**The volume per atom of CdS (wurtzite) as a function of biaxial strain in the (0001) plane: locating the target**

This part of the work searches over biaxial strain in the (0001) plane for CdS (wurtzite) until its volume per atom matches 25.22 Å³ to within 0.02 Å³, using PBE+D3(BJ) calculations in SIESTA 5.4.2. For now, the set of settings we can run is limited to 0, +0.5, +1 and +1.5 %.

Starting from 0 %, we get 24.84 Å³.
Our current value is too low, and stretching a crystal usually gives it more volume. That tells us which side to search, so the next setting was +1 %, giving 25.09 Å³.
A straight line through the last two runs reaches the target at about +1.52 %. The nearest setting we can use is +1.5 %, which gives 25.21 Å³.
That result falls inside the tolerance, which completes the search.

For reference, the full set of runs follows in the order they were carried out.

\begin{tabular}{lr}
\hline
strain (\%) & volume per atom (Å³) \\
\hline
0 & 24.84 \\
1 & 25.09 \\
1.5 & 25.21 \\
\hline
\end{tabular}